Using PET-OMAD-S in UPET, we calculate the bulk modulus of 13 crystals that contain yttrium one by one until one comes within 5.0 GPa of 51.6 GPa.

From previous calculations, we already know the mean nearest-neighbour distance of every candidate. They are listed below.

```
candidate           mean nearest-neighbour distance (Å)
YGa2N3 (I-4m2)                                    2.022
YRu2Ge2 (I4/mmm)                                  2.572
YSc3Ag4 (Im-3m)                                   2.975
YAlGa2N4 (P2/m)                                   2.116
Y3Sc2Al3N8 (Cm)                                   2.178
Y2Sc4AlGaN8 (Cmmm)                                2.153
LuYTl6 (P4/mmm)                                   3.286
LaYS3 (P3m1)                                      2.775
Y2AlInN4 (P3m1)                                   2.084
YNb (WC type)                                     3.166
NaYZnN2 (I4mm)                                    1.996
LiYS2 (R-3m)                                      2.692
Y3Sc4N7 (C2/m)                                    2.274
```

In earlier results for crystals that contain yttrium, the crystals with a lower bulk modulus were mostly the ones with a larger mean nearest-neighbour distance, so we use the mean nearest-neighbour distance to guide the search. The first candidate, YRu2Ge2, gives 135.8 GPa. Too high, so the next candidate should have a larger mean nearest-neighbour distance. We take LuYTl6 (3.286 Å) and get 50.8 GPa. This is close enough to the target of 51.6 GPa, so the search ends with this crystal after two runs.